### Search for a target volume per atom among crystals that contain barium

Among 12 crystals that contain barium, one with a volume per atom of 18.6 Å³, to within 2.0 Å³, is sought. Each candidate is calculated in turn with PBE in the unnamed code. The mean atomic mass is already known for each candidate:

| candidate | mean atomic mass (u) |
|---|---|
| BaTiO3 (cubic perovskite) | 46.64 |
| KBaCl3 (P6_3/mmc) | 56.56 |
| Ba2Ca (P6/mmm) | 104.91 |
| Ba2V3Tl5O12 (P1) | 74.61 |
| BaMg6Cd (Amm2) | 49.45 |
| BaTe (rock salt) | 132.47 |
| Ba2B5 (P6/mmm) | 46.96 |
| Ba3Os (Cu3Au type) | 150.56 |
| BaC5 (P6/mmm) | 32.90 |
| Ba3MgCd (Pm-3m) | 109.74 |
| BaH (Pnma) | 69.17 |
| BaTiO3 (P6/mmm) | 46.64 |

Earlier data on crystals that contain barium show that the volume per atom is mostly larger where the mean atomic mass is higher. This holds for crystals that contain barium and directs the search. For Ba3Os, the first candidate, the volume per atom comes out as 33.8 Å³. Too high, so the search moves to a lower mean atomic mass. Ba2Ca, with 104.91 u, gives 54.9 Å³. Contrary to the rule, Ba2Ca leads away from the target. The mean atomic mass alone does not decide the outcome, and the search continues. With the value too high, the next candidate is BaC5, with a lower mean atomic mass (32.90 u). It yields 10.5 Å³. Since the value is below the target, BaMg6Cd is chosen for its higher mean atomic mass of 49.45 u. Its result is 27.7 Å³. Since the value is above the target, BaTiO3 (cubic perovskite) is chosen for its lower mean atomic mass of 46.64 u. Its result is 13.0 Å³. The target lies above this value, so Ba2B5, at a higher mean atomic mass of 46.96 u, is calculated next: 18.1 Å³. This is the crystal sought. The search took six runs.